Which shear strain between [11-20] and [1-100] gives W2Mo2Te3Se5 (P3m1) the mean nearest-neighbour distance we want

For W2Mo2Te3Se5 (P3m1), I look for the shear strain between [11-20] and [1-100] at which the mean nearest-neighbour distance comes to 2.5766 Å, within 0.0008 Å, using PET-OMat-S+D3(BJ) in UPET 0.3.1. Keep in mind that the setup allows 0, +1.2, +2.4 and +3.6 % and nothing else.

The first run, at 0 %, gives 2.5823 Å. The first run was made at an extreme of the available settings, and the value obtained was too high. Only the settings on one side therefore remain, and +2.4 % is taken next. It gives 2.5743 Å. Drawing a straight line through the last two results, I expect the target near +1.7 %. I run the nearest available setting, +1.2 %, and get 2.5784 Å. Although 2.5766 Å falls between the results for the neighbouring settings +1.2 % and +2.4 %, neither of them comes within the tolerance, so the search ends without a match. Of the two, +1.2 % comes closest with 2.5784 Å, and interpolating linearly between them puts the target near +1.7 %.